The question is which share of Sb replaced by As gives AlGaIn2Sb4 (R3m) a density of 5.10 g/cm³, to within 0.01 g/cm³, and it is answered by PET-OMAD-S calculations in UPET. Calculations are available only at 0, 25, 62.5, 75 and 100 %, so the answer has to be chosen from among these settings.

At 25 %, the first run gives a value of 5.30 g/cm³. Since the result is too high and a single point gives no direction, a second run at 75 % is needed. It yields 5.19 g/cm³. Since the last step helped without reaching the target, we continue in the same direction to 100 %. The result is 5.10 g/cm³. This is within the tolerance, so the search ends here after three runs.